This report tracks a search for the biaxial strain in the (001) plane that brings the volume per atom of CsRbLi4Cl6 (C2/m) to 24.98 Å³ within 0.04 Å³, using SevenNet-l3i5 in SevenNet. At present, runs can be done only at -1, -0.5, 0, +0.5 and +1 %.

Run 1 at 0 % gives 24.59 Å³.

It is known that stretching a crystal usually gives it more volume. With the value too low, the next setting is +1 %, and it gives 24.97 Å³.

The target, 24.98 Å³, is met within tolerance. Search complete.